The task was to set the pressure so that Ru2AsS (Pmm2) had a lattice parameter a of 2.8374 Å, within 0.0020 Å. Calculations with LDA in the unnamed code answered it. The available settings were 0, 5, 10 and 15 GPa. No others could be used.

The search began at 0 GPa, which gave 2.8534 Å. The current value was too high. The next step followed from the fact that pressure usually shortens the lattice parameters. We chose 5 GPa. It gave 2.8383 Å. That met the tolerance. The search was over after two runs.